A target bulk modulus among crystals of space group P-3m1

Which of 14 crystals of space group P-3m1 has a bulk modulus of 53 GPa, within 2 GPa? We calculate the bulk modulus for one candidate at a time with rVV10 in the unnamed code.

For reference, the following table lists the mean nearest-neighbour distance of each candidate, taken from earlier calculations.

```
candidate    mean nearest-neighbour distance (Å)
TaWS4                                      2.469
TaWTe4                                     2.802
NbTeSe                                     2.726
TaWSe4                                     2.603
Sc2Ge2Se5                                  2.756
In2GeBi2Te7                                3.056
Ga2CoS4                                    2.312
Pt3SnS8                                    2.453
WMoS4                                      2.438
Ga2Fe2O5                                   1.968
FeH2O2                                     1.211
MgGe2Br6                                   2.811
V2Pd3S8                                    2.210
NbPt3S8                                    2.447
```

Among crystals of space group P-3m1, earlier results indicate that the mean nearest-neighbour distance and the bulk modulus tend to move in opposite directions. This is used to guide the choice.

Starting with Pt3SnS8, the calculation gives 48 GPa.

With the result below the target, we try Ga2CoS4, whose mean nearest-neighbour distance of 2.312 Å is smaller. Its result is 47 GPa.

Contrary to expectation, Ga2CoS4 takes us further from the target. The mean nearest-neighbour distance is evidently not the whole story, and the search continues. With the result below the target, we try V2Pd3S8, whose mean nearest-neighbour distance of 2.210 Å is smaller. Its result is 19 GPa.

The outcome for V2Pd3S8 runs against the rule of thumb, so the mean nearest-neighbour distance cannot be all that matters. We proceed with the remaining candidates. With the result below the target, we try FeH2O2, whose mean nearest-neighbour distance of 1.211 Å is smaller. Its result is 54 GPa.

It therefore matches the target of 53 GPa, and the search is complete.